The question is this. At what pressure does the change in volume per atom of ZrAg (P4/nmm) reach −9.1 %, within 0.3 %? We answer it with MEAM calculations in LAMMPS. The available settings are 3, 6, 9 and 12 GPa. No others can be run.

A first calculation at 6 GPa gives −5.1 %.

The value is above the target. To find out which way to move, we add a run at 12 GPa. This gives −9.0 %. The target is met, so the search finishes.